The task was to determine the biaxial strain in the (001) plane that brings the maximum zone-centre phonon frequency without LO shift of RbZn4As3 (P4/mmm) to 217 cm⁻¹ within 1 cm⁻¹. I used PBE in VASP 6.6.1 for this. Please keep in mind that the runs are restricted to -1.5, -0.75, 0, +0.75 and +1.5 %.

The starting point was +0.75 %, where the result was 214 cm⁻¹. This value is too low. As one run does not show which way to go, I tried 0 % next, which gave 217 cm⁻¹. With this result the target is met within the tolerance, after two runs.